Sought: a crystal, out of 10 crystals of four elements, whose band gap is within 0.100 eV of 1.929 eV. Method: PBEsol. Program: CP2K 2026.2. One candidate per run.

For each candidate, the formation energy from earlier calculations is as follows.

```
candidate   structure  formation energy (eV/atom)
La2Al2InSb       Imm2                      -0.574
LuAl2BiO6          R3                      -2.666
Ca2AsH3O6       P-62m                      -1.635
AlInBiP           R3m                      -0.068
RbK2BiI6        Fm-3m                      -1.151
Ga3BSb2N2          Pm                      -0.141
HfZnGa2N4       I-42m                      -0.807
Ti3MoSi3Ge       Pmm2                      -0.460
In4Sb2AsP          Pm                      -0.122
Sr2BiSbO6        C2/m                      -2.035
```

In earlier results for crystals of four elements, formation energy and band gap mostly move in opposite directions, with a higher formation energy corresponding to a smaller band gap. Candidates are chosen accordingly.

Starting with La2Al2InSb gives 0.000 eV.

Since the result falls short of the target, the search turns to Sr2BiSbO6, whose formation energy is lower, at -2.035 eV/atom. Its result is 1.961 eV.

With a deviation from 1.929 eV inside the tolerance, this crystal is the one sought.